## Finding the biaxial strain in the (100) plane that sets the volume per atom of YSc2N3 (P4/mmm)

Calculations with PET-MAD-S 1.6 in UPET 0.3.1 are used to locate the biaxial strain in the (100) plane at which the volume per atom of YSc2N3 (P4/mmm) equals 12.384 Å³ to within 0.030 Å³. Runs are available only at -1.5, -0.75, 0, +0.75 and +1.5 %.

The first run, at -1.5 %, gives 12.240 Å³.

Because stretching a crystal usually gives it more volume, a value that is too low calls for a move toward 0 %. That run gives 12.533 Å³.

A linear estimate from the last two runs puts the target near -0.76 %. The closest setting available is -0.75 %, and it yields 12.385 Å³.

This is within the tolerance, and the search ends.